It is to be determined at which pressure the mean nearest-neighbour distance of SrTiO3 (cubic perovskite) reaches 2.1186 Å, within 0.0030 Å. This is answered by calculations with r2SCAN in VASP. No setting other than 0, 4, 8, 12 and 16 GPa can be used in a run.

Starting at 12 GPa, the first result is 2.0798 Å.

Because pressure usually brings the atoms closer together and the current value is too low, 8 GPa is chosen for the next run. It yields 2.0917 Å.

The last two runs are joined by a straight line, which meets the target at roughly -1.0 GPa. A run at 0 GPa, the nearest available setting, yields 2.1188 Å.

This result is accepted as within the tolerance, and the search is concluded.